# Searching crystals that contain oxygen for a chosen band gap

Among 11 crystals that contain oxygen, which has a band gap of 3.3 eV? We accept a deviation of 0.2 eV. The band gap comes from PBE+D4 calculations in the unnamed code, one candidate at a time.

The mean atomic mass of every candidate is known in advance. It is listed below.

| candidate | structure | mean atomic mass (u) |
|---|---|---|
| Na2O | antifluorite | 20.66 |
| CdO | rock salt | 64.20 |
| ZnAl2O4 | spinel | 26.19 |
| SrSnO3 | I4/mcm | 50.87 |
| ZrO2 | Pca2_1 | 41.07 |
| BeSO4 | I-4 | 17.51 |
| Li2O | antifluorite | 9.96 |
| SnO | rock salt | 67.35 |
| ZnSnO3 | R3c | 46.42 |
| LiAlO2 | R-3m | 16.48 |
| BaSnO3 | cubic perovskite | 60.81 |

For crystals that contain oxygen, earlier results show that a higher mean atomic mass mostly goes with a smaller band gap. This guides the choice.

First comes LiAlO2, with a result of 6.4 eV. The value is too high. Next comes ZnSnO3, whose mean atomic mass is higher, at 46.42 u. It gives 1.2 eV. The last two results, joined by a straight line, point to a mean atomic mass of about 34.33 u. Nearest among the remaining crystals is ZrO2, with 41.07 u. Its result is 3.9 eV. No crystal was found. Judging by the results and the search rule, the wanted mean atomic mass lies between 41.07 u and 46.42 u. Every untried candidate falls outside this window. The nearest value came from ZrO2, with 3.9 eV.